Which of 10 crystals that contain palladium has a density of states near the Fermi level of 0.44 states/eV per atom, within 0.02 states/eV per atom? The density of states near the Fermi level is calculated for one candidate at a time with PBE+rVV10L in VASP. Before these calculations, the structures were relaxed with PBE.

For each candidate the mean atomic mass is known beforehand:

| candidate | structure | mean atomic mass (u) |
|---|---|---|
| NiPdSn2 | P-3m1 | 100.63 |
| SrPd2As2 | I4/mmm | 90.06 |
| LaGa6Pd | P4/mmm | 82.96 |
| FePdPt | Imm2 | 119.12 |
| Ni3Pd3Si2Ge | P-6 | 69.35 |
| KInPd | half-Heusler | 86.78 |
| FePd4 | R-3m | 96.30 |
| LaGa2Pd | Cmmm | 96.19 |
| PdPtSi2 | Pmn2_1 | 89.42 |
| ZrFePdSi2 | I-4m2 | 61.93 |

In earlier results for crystals that contain palladium, those with a higher mean atomic mass mostly showed a higher density of states near the Fermi level. Candidates are chosen with this in mind.

For LaGa2Pd, the first candidate, the density of states near the Fermi level comes out as 0.63 states/eV per atom.

The value is too high. KInPd is calculated next, because its mean atomic mass of 86.78 u is lower. The result is 0.53 states/eV per atom.

From the last two results, a linear estimate gives a mean atomic mass of about 78.31 u. The closest candidate left is LaGa6Pd (82.96 u), which gives 0.32 states/eV per atom.

The results so far and the search rule place the sought crystal at a mean atomic mass between 82.96 u and 86.78 u, but none of the remaining candidates falls in this range. The closest result, 0.53 states/eV per atom, was obtained for KInPd.